### LaB6 (Pm-3m): setting the density by pressure

Our goal here: a density of 4.878 g/cm³ for LaB6 (Pm-3m), within 0.010 g/cm³, by choosing the right pressure. All runs are done with r2SCAN in VASP 6.6.1. The available settings are 0, 2, 4, 6 and 8 GPa. Nothing in between can be computed.

We start at 0 GPa and get 4.726 g/cm³. The result so far is too low. Since pressure raises the density, the next run uses 4 GPa, which gives 4.828 g/cm³. A straight line through the last two runs reaches the target at about 6.0 GPa. The nearest setting available is 6 GPa, which gives 4.877 g/cm³. This value is close enough to the target, and we stop after three runs.

To keep track of what was done, the runs are summarised here in the order they were made.

| pressure (GPa) | density (g/cm³) |
|---|---|
| 0 | 4.726 |
| 4 | 4.828 |
| 6 | 4.877 |